Which of these 13 gold-doped crystals that contain cobalt has a change in volume per atom of 2.47 %, within 0.10 %? We'll check them one by one, using PBE in VASP. The table below shows the distance to the site's neighbours for each candidate. We have these from earlier calculations.

```
candidate    crystal structure                      defect  mean distance to neighbours (Å)
TaCo2Ir                 P4/mmm  Au-doped, cell of 32 atoms                           2.6840
CoNi3Si8                  Cmmm  Au-doped, cell of 24 atoms                           2.5258
Fe3Co2Ni                P4/mmm  Au-doped, cell of 24 atoms                           2.6396
CoNi2RuSi8              P4/mmm  Au-doped, cell of 24 atoms                           2.5538
Fe7Co                    Im-3m  Au-doped, cell of 32 atoms                           2.5793
Fe2Co2Ni3Pt               P4mm  Au-doped, cell of 32 atoms                           2.6413
Co3NiSi4                    R3  Au-doped, cell of 32 atoms                           2.6470
CoSi                     P2_13  Au-doped, cell of 32 atoms                           2.6419
FeCo2Ge                Heusler  Au-doped, cell of 32 atoms                           2.6033
Co                         fcc  Au-doped, cell of 27 atoms                           2.5795
CoNiSi4                   R-3m  Au-doped, cell of 24 atoms                           2.5182
Co2PdPtSi2               P-4m2  Au-doped, cell of 24 atoms                           2.6713
CoNi2Si6                 P-3m1  Au-doped, cell of 36 atoms                           2.5186
```

We look at earlier results for gold-doped crystals that contain cobalt. Those with a larger distance to the site's neighbours mostly show a smaller change in volume per atom. So we choose with that in mind.

Let's begin with Au-doped CoNi2RuSi8. We get 3.83 %. Too high. So next we want a larger distance to the site's neighbours. That's Au-doped FeCo2Ge, at 2.6033 Å. It gives 2.52 %. This crystal fits. The search ends here.